**LuYCl6 (C2): reaching a target transverse strain by varying the strain along [100] under uniaxial stress**

We vary the strain along [100] under uniaxial stress for LuYCl6 (C2). The goal is a transverse strain of -0.14 %, within 0.03 %. The calculations use PBE+D3(BJ) in the unnamed code. The runs are limited to -1, -0.5, +0.5 and +1 %.

The first setting tried is -0.5 %. It yields 0.16 %. Our value is too high. It is known that a crystal that is stretched in one direction usually shrinks across it. This points to +0.5 % as the next setting. With +0.5 %, the value is -0.16 %. The target of -0.14 % is met at +0.5 %, with -0.16 %. In total we made two runs. Interpolation gives a finer answer. Exactly -0.14 % would need about +0.438 %.